The aim is to find the share of Fe replaced by Ni at which Fe3OsB4 (Pm) has a formation energy of −0.2482 eV/atom, within 0.0020 eV/atom. Method: PBE in GPAW. Calculations can be done at 0, 33.3, 66.7 and 100 % and at no other setting.

A run at 0 % yields −0.2514 eV/atom. Starting at the extreme setting left a value that is too low. Every remaining setting lies on one side. The next run uses 33.3 % and gives −0.2472 eV/atom. 33.3 % gives −0.2472 eV/atom. That meets the target, after two runs. By interpolation, −0.2482 eV/atom itself corresponds to about 25.4 %.